Which of 13 crystals that contain sulfur comes to a maximum zone-centre phonon frequency without LO shift of 339.4 cm⁻¹, give or take 4.0 cm⁻¹? To find out, Stillinger-Weber calculations in LAMMPS are run for one candidate at a time.

The following table gives, for each candidate, the bulk modulus obtained in earlier calculations.

| candidate | bulk modulus (GPa) |
|---|---|
| ZnCdHgS3 (Cm) | 67.73 |
| HgS (zinc blende) | 68.58 |
| Cd5HgTe5S (Cm) | 45.15 |
| Cd2Hg2SeS3 (Pmm2) | 61.36 |
| Zn2CdSe2S (Cm) | 70.08 |
| CdHg2Se2S (Imm2) | 55.99 |
| Cd5Hg3SeS7 (P3m1) | 62.39 |
| Cd4TeS3 (P-4m2) | 55.80 |
| ZnCd6S7 (I-4m2) | 64.27 |
| Zn4TeSe2S (P-42m) | 75.71 |
| Zn4CdSe4S (R3m) | 66.74 |
| Hg4TeS3 (P-4m2) | 59.38 |
| ZnCdSeS (Pmm2) | 68.81 |

For crystals that contain sulfur, earlier calculations indicate that where the bulk modulus is higher, the maximum zone-centre phonon frequency without LO shift is mostly higher as well. This trend steers the search. Starting with Cd5Hg3SeS7, the calculation gives 377.7 cm⁻¹. To bring the result down, a crystal with a lower bulk modulus is needed, and CdHg2Se2S, with a bulk modulus of 55.99 GPa, gives 351.2 cm⁻¹. A straight line through the last two results puts the target at a bulk modulus of about 53.14 GPa. Of the candidates left, Cd4TeS3 comes nearest, at 55.80 GPa, and gives 376.8 cm⁻¹. With Cd4TeS3 the value went the wrong way, despite what the bulk modulus suggested, so more than the bulk modulus is at work here. Further candidates follow. As the result is too high, the search moves to a lower bulk modulus and takes Cd5HgTe5S (45.15 GPa), which comes out at 339.7 cm⁻¹. The result lies within the allowed deviation from the target, and this crystal ends the search.